At which isotropic strain does the shortest interatomic distance of BaAg2GeS4 (I-42m) come to 2.233 Å, within 0.002 Å? This is determined with PBEsol in the unnamed plane-wave code. No settings other than 0, +0.75, +1.5, +2.25 and +3 % were considered in the runs.

Starting at 0 %, a value of 2.224 Å is obtained. So far the value is too low. +1.5 % is tried next, since stretching the lattice lengthens the bonds. It gives 2.240 Å. A straight line through the last two runs reaches the target at about +0.84 %. The nearest available setting, +0.75 %, gives 2.232 Å. The target is thus met within the tolerance after three runs.